Crystals of space group Im-3: search for a crystal with the required formation energy

This record covers a search among 10 crystals of space group Im-3 for a formation energy of -1.51 eV/atom within 0.06 eV/atom. The formation energy of each candidate was calculated individually, using PBE+U in VASP. The mean atomic mass was known for each candidate in advance:

```
candidate    mean atomic mass (u)
BaMn3Cr4O12                  35.1
PrMn4Fe3O12                  36.0
GdCo4P12                     45.0
BaMn3Ni4O12                  36.4
LiCo3Pt4O12                  57.8
BaMn4Fe3O12                  35.8
YAl4Ni3O12                   28.2
Cr7CdO12                     33.4
TmAl4Ni3O12                  32.2
Mn3CdCo4O12                  35.2
```

For crystals of space group Im-3, earlier results indicated that the formation energy was mostly higher where the mean atomic mass was higher. The search made use of this.

1. The first candidate was TmAl4Ni3O12, with a formation energy of -2.56 eV/atom.
2. To bring the value up, a higher mean atomic mass was needed. BaMn3Ni4O12, at 36.4 u, was calculated and returned -1.54 eV/atom.

This crystal fulfilled the target, -1.51 eV/atom, and the search ended after two runs.